The share of S replaced by Se at which the density of HgS (zinc blende) reaches 7.503 g/cm³ within 0.020 g/cm³ is sought. It is determined by PBE calculations with Quantum ESPRESSO 7.5. Only 0, 25, 50, 75 and 100 % are supported as settings for new runs.

A first run is made at 75 %, giving 7.473 g/cm³. Too low. A second run at 50 % is needed to establish the direction and gives 7.379 g/cm³. Since the result moved away from the target, 100 % on the other side is taken next, with the result 7.554 g/cm³. No setting meets the target. The target of 7.503 g/cm³ lies between the results for the neighbouring settings 75 % and 100 %, but neither result is within the tolerance. The closest is 75 %, with 7.473 g/cm³. A straight-line interpolation between the two reaches the target at about 84 %.